## The biaxial strain in the (010) plane at which Ta3CN2 (Amm2) reaches the volume per atom I was after

Using PBEsol in VASP, I looked for the biaxial strain in the (010) plane at which the volume per atom of Ta3CN2 (Amm2) equals 11.710 Å³ to within 0.010 Å³. The settings available to me were limited to 0, +0.5, +1 and +1.5 %.

My first run, at 0 %, gives 11.485 Å³.
So far the value was too low. It is well established that stretching a crystal usually gives it more volume, so the next setting to try was +0.5 %, and it gave 11.560 Å³.
By a straight line through the last two points, the target should lie around +1.50 %. At +1.5 %, the nearest setting, the result is 11.712 Å³.
This is within the tolerance, so the search is over.